This section looks for the pressure at which the lattice parameter a of BaHfO2F2 (R3m) is 3.8555 Å, within 0.0020 Å. All runs use PBE in Quantum ESPRESSO 7.5. Calculations can be carried out only at the following settings: 0, 1.5, 3 and 4.5 GPa.

At 0 GPa, the first run gives 3.8878 Å.

It is known that pressure usually shortens the lattice parameters. With the current value too high, the search moves to 3 GPa, and the run returns 3.8543 Å.

The search is complete, since this value is within the tolerance.

Between the runs, interpolation puts the point of exactly 3.8555 Å at about 2.89 GPa.